For Ge2SbS2I3 (Cmcm), the volume per atom is to reach 27.48 Å³, within 0.09 Å³. The pressure needed for this is found with rev-vdW-DF2 calculations in VASP. Values can be obtained at 0, 0.5, 1 and 2 GPa, but not in between.

Starting at 0 GPa, the value is 27.99 Å³. The next run uses 1 GPa and gives 27.02 Å³. This choice follows from the last result, which was too high, and from the fact that pressure lowers the volume per atom.

A straight line through the last two points crosses the target at about 0.53 GPa. The run at 0.5 GPa, the nearest setting, gives 27.48 Å³. The result is close enough to the target. The search took three runs.